Among 9 crystals of space group R3 that contain oxygen, a crystal is sought whose density lies within 0.07 g/cm³ of 5.15 g/cm³. The density is obtained candidate by candidate from PET-OMAD-S calculations in UPET.

For all candidates the mean atomic mass is available in advance. The values are as follows.

```
candidate  mean atomic mass (u)
ScAlIn2O6                    40
NaTeH6O6F                    18
ScAl2InO6                    31
Li2TiMoO6                    25
Li2HfMoO6                    38
MgZnW2O6                     55
Li2ZrMoO6                    30
MgZnGe2O6                    33
Li2NbVO6                     25
```

Within crystals of space group R3 that contain oxygen, earlier results suggest that the density is mostly higher where the mean atomic mass is higher. The candidates are chosen with this in mind.

The search started from MgZnGe2O6, for which the calculated density is 5.57 g/cm³.

The result lies above the target. Accordingly, Li2ZrMoO6 was selected, whose mean atomic mass of 30 u is lower. Its calculation yielded 4.64 g/cm³.

Joining the last two results by a straight line gives a mean atomic mass of about 32 u for the target. Among those left, ScAl2InO6 (31 u) is nearest, and its result was 5.16 g/cm³.

The result matches the target of 5.15 g/cm³, so this is the crystal that was looked for.